The task is to find the pressure that gives WSnSe4 (Pmn2_1) a lattice parameter b of 6.861 Å within 0.006 Å. Each run is a rev-vdW-DF2 calculation in VASP. Calculations can only be done at 0, 1, 2 and 4 GPa.

Starting at 0 GPa, the result is 6.924 Å.

So far the value is too high. The next setting follows from the fact that pressure usually shortens the lattice parameters, which points to 2 GPa. Its result is 6.862 Å. That meets the target within the tolerance, and the search ends there.